# A crystal with a chosen band gap among crystals that contain silicon

I ask which of 12 crystals that contain silicon has a band gap of 1.542 eV, within 0.200 eV, and calculate the band gap for one candidate at a time with HSE06@PBE in GPAW. Before these calculations I relaxed the crystal structures with a different method, PBE.

I list the candidates with their mean atomic mass, which is known in advance.

```
candidate          mean atomic mass (u)
Mg4SiGe2SnN8 (P1)                    31
Ba2AgSi3 (Fddd)                      78
ZrSiO4 (I4_1/amd)                    31
Mg3Si2SnN6 (P31m)                    28
Ga2SiO5 (Pnma)                       31
Si3Sn (P-4m2)                        51
Mg6SiGe2 (Immm)                      35
HfSiO4 (F-43m)                       45
HfSi4C5 (P3m1)                       35
SiGePbN4 (Pm)                        52
SiGe2SnO8 (P-1)                      35
SiGeSn4N8 (Pm)                       49
```

For crystals that contain silicon, earlier results show that a smaller band gap mostly comes with a higher mean atomic mass. This guides my choice among the candidates.

For Mg6SiGe2, the first candidate, the result is 0.540 eV.

That is too low, so I turn to a crystal with a lower mean atomic mass: Mg3Si2SnN6, whose mean atomic mass is 28 u. It gives 1.648 eV.

This is the crystal I was looking for.